## Volume per atom of SiO2 (Pna2_1) and the strain along [001] under uniaxial stress required for a given value

The task is to find the strain along [001] under uniaxial stress at which SiO2 (Pna2_1) has a volume per atom of 15.414 Å³, to within 0.020 Å³. The answer is sought through PBEsol calculations in GPAW. Results can be obtained at 0, +1.2, +2.4 and +3.6 % and at no other setting.

The search begins at 0 %, which gives 14.951 Å³. Given that stretching a crystal usually gives it more volume, a value that is too low points towards +1.2 %. The run at that setting gives 15.107 Å³. From the last two runs, a linear estimate puts the target at about +3.6 %. At +3.6 %, the nearest setting to this, the result is 15.424 Å³. That result lies within the tolerance, and the search is complete.

Table of runs, in order of execution:

| strain (%) | volume per atom (Å³) |
|---|---|
| 0 | 14.951 |
| 1.2 | 15.107 |
| 3.6 | 15.424 |